Searching crystals that contain bismuth for a target formation energy

Which of 13 crystals that contain bismuth has a formation energy of -2.2864 eV/atom, within 0.0900 eV/atom? The formation energy is calculated with PBE in Quantum ESPRESSO for one candidate at a time.

Values of the mean nearest-neighbour distance for all candidates are available from earlier calculations and appear below.

| candidate | structure | mean nearest-neighbour distance (Å) |
|---|---|---|
| BiSb | P4/mmm | 3.19 |
| Hf12CoAgBi4 | P-62m | 2.83 |
| Li2BiSbF12 | P-1 | 1.99 |
| AgBiO3 | R-3 | 2.20 |
| NaBiSe2 | Imma | 2.97 |
| GeBi2Te4 | I-4m2 | 3.06 |
| Ga4BiP3 | P-4m2 | 2.45 |
| InBi | zinc blende | 2.97 |
| NbBiN2Cl2 | Cmmm | 2.26 |
| YAl2BiO6 | P-3m1 | 1.96 |
| TiZnBi2O6 | P4/mmm | 2.09 |
| Y2BiSbO7 | Imma | 2.14 |
| NaLuBiI | P4/mmm | 3.11 |

The choice is guided by earlier results for crystals that contain bismuth: in these, a larger mean nearest-neighbour distance mostly comes with a higher formation energy. The search starts with Ga4BiP3, which gives -0.2383 eV/atom. Next, because the value is too high, comes YAl2BiO6, whose mean nearest-neighbour distance of 1.96 Å is smaller. Its result is -2.5640 eV/atom. By a linear estimate from the last two results, the target corresponds to a mean nearest-neighbour distance of about 2.02 Å. The closest remaining candidate, Li2BiSbF12 at 1.99 Å, gives -2.3271 eV/atom. The crystal thus meets the target within the tolerance, and the search ended.